The question is at which pressure the linear thermal expansion coefficient at 300 K of CaMg2Sb2 (P-3m1) reaches 8.13 ×10⁻⁶/K, within 0.30 ×10⁻⁶/K. Calculations with PBEsol in VASP answer it. Calculations are available only at 0, 2, 4, 6 and 8 GPa.

The initial run at 4 GPa yields 10.04 ×10⁻⁶/K. The value exceeds the target, and the way to go is not yet known. A run at 6 GPa gives 8.90 ×10⁻⁶/K. Drawn through the last two runs, a straight line meets the target at about 7.4 GPa. The next run is at 8 GPa, the nearest setting, and gives 8.01 ×10⁻⁶/K. The search thus ends after three runs, the target of 8.13 ×10⁻⁶/K being met within the tolerance.